### Searching films that contain selenium for a chosen ionisation energy

Using GPAW 26.7.0 with PBE, the ionisation energy is calculated for one candidate at a time, to find which of 11 films that contain selenium has a value of 5.230 eV, within 0.070 eV. For each candidate, the mean nearest-neighbour distance has been calculated before, and the values are given in the table below.

```json
[
  {"candidate": "BaPbSeS(11-20)", "crystal structure": "R3m", "film": "6.8 Å", "mean nearest-neighbour distance (Å)": 2.81},
  {"candidate": "ZnPbSeS(10-10)", "crystal structure": "P6_3mc", "film": "10.2 Å", "mean nearest-neighbour distance (Å)": 2.52},
  {"candidate": "Cd2TeSe(11-20)", "crystal structure": "P3m1", "film": "11.3 Å", "mean nearest-neighbour distance (Å)": 2.69},
  {"candidate": "Rb2Se(111)", "crystal structure": "antifluorite", "film": "18.4 Å", "mean nearest-neighbour distance (Å)": 3.51},
  {"candidate": "Cd3SeS2(11-20)", "crystal structure": "P3m1", "film": "6.4 Å", "mean nearest-neighbour distance (Å)": 2.53},
  {"candidate": "Pb3Te2Se(11-20)", "crystal structure": "P-3m1", "film": "9.1 Å", "mean nearest-neighbour distance (Å)": 2.98},
  {"candidate": "Cd2SeS(11-20)", "crystal structure": "R-3m", "film": "4.0 Å", "mean nearest-neighbour distance (Å)": 2.53},
  {"candidate": "InCuSeS(010)", "crystal structure": "Cc", "film": "4.0 Å", "mean nearest-neighbour distance (Å)": 2.36},
  {"candidate": "Li5Ga5Te8Se2(11-20)", "crystal structure": "–", "film": "11 Å, Se at the surface", "mean nearest-neighbour distance (Å)": 2.53},
  {"candidate": "LiGaSe2(11-20)", "crystal structure": "R3m", "film": "8.1 Å", "mean nearest-neighbour distance (Å)": 2.39},
  {"candidate": "CdSn2Te2Se(010)", "crystal structure": "P2_1/m", "film": "4.4 Å", "mean nearest-neighbour distance (Å)": 2.82}
]
```

Earlier results for films that contain selenium show that those with a larger mean nearest-neighbour distance mostly have a lower value of the ionisation energy. This was used to guide the choice of candidates.

The first candidate is Pb3Te2Se(11-20), and its ionisation energy comes out as 4.798 eV. The result lies below the target, so BaPbSeS(11-20) is tried next, as its mean nearest-neighbour distance is smaller (2.81 Å). It gives 4.050 eV. Here the rule of thumb fails, because the result for BaPbSeS(11-20) moved away from the target. The mean nearest-neighbour distance alone does not decide the outcome, so the search continues. Since the result is below the target, a crystal with a smaller mean nearest-neighbour distance is chosen next. This is LiGaSe2(11-20), whose mean nearest-neighbour distance is 2.39 Å, and it gives 5.752 eV. A straight line through the two latest results points to a mean nearest-neighbour distance near 2.52 Å. The remaining candidate closest to this is ZnPbSeS(10-10) (2.52 Å). The calculation yields 5.275 eV. This result is close enough to the target of 5.230 eV, so the search ends with this crystal after four runs.